**Selecting from crystals with the Heusler structure by maximum atomic spin moment**

The task: find one of 8 crystals with the Heusler structure whose maximum atomic spin moment is 1.38 μB, within 0.08 μB. We calculate candidates one by one with AM05 in VASP 6.6.1. We already know the density of states near the Fermi level of every candidate from earlier calculations. Here they are.

| candidate | DOS within 0.2 eV of the Fermi level (states/eV per atom) |
|---|---|
| MnGaCo2 | 0.566 |
| MnGaRh2 | 0.659 |
| MnNi2Sb | 0.540 |
| MnCo2Ge | 0.316 |
| MnRh2Ge | 0.520 |
| VNi2Sb | 1.048 |
| FeRu2Sn | 0.667 |
| Ni2WSb | 1.242 |

Earlier data on crystals with the Heusler structure show a trend. Those with a higher density of states near the Fermi level mostly have a smaller maximum atomic spin moment. We let this trend guide the search. The first candidate is MnGaRh2. Its maximum atomic spin moment comes out as 3.37 μB. This is too high. So we pick a crystal with a higher density of states near the Fermi level: VNi2Sb, with 1.048 states/eV per atom. It gives 1.35 μB. This is within the tolerance of the target, and the search stops after two runs.